The aim is to find the biaxial strain in the (110) plane at which SrTi2PbO6 (I-42m) has a density of 6.313 g/cm³, within 0.010 g/cm³. Method: SevenNet-0 in SevenNet 0.13.0. The search is limited to 0, +0.75, +1.5 and +2.25 %, as runs at other settings are not possible.

The first run, at 0 %, gives 6.525 g/cm³. +1.5 % comes next, because stretching a crystal usually lowers its density and the value so far is too high. It gives 6.376 g/cm³. By a straight line through the last two points, the target lies at about +2.13 %. +2.25 % is the nearest setting and gives 6.315 g/cm³. This meets the target of 6.313 g/cm³ within the tolerance, and the search ends after three runs.

All runs described above are collected here in the order of execution.

| strain (%) | density (g/cm³) |
|---|---|
| 0 | 6.525 |
| 1.5 | 6.376 |
| 2.25 | 6.315 |